The question: at which pressure does the volume per atom of AuPdSn8 (C222) reach 22.3 Å³, within 0.1 Å³? We answer it with PBEsol calculations in SIESTA. Only 0, 2, 4 and 8 GPa can be used as settings.

First run: 2 GPa. Result: 23.9 Å³. The current result is too high. We know that pressure lowers the volume per atom. So we move to 8 GPa. The result there is 22.3 Å³. The tolerance is met, and no further run is needed.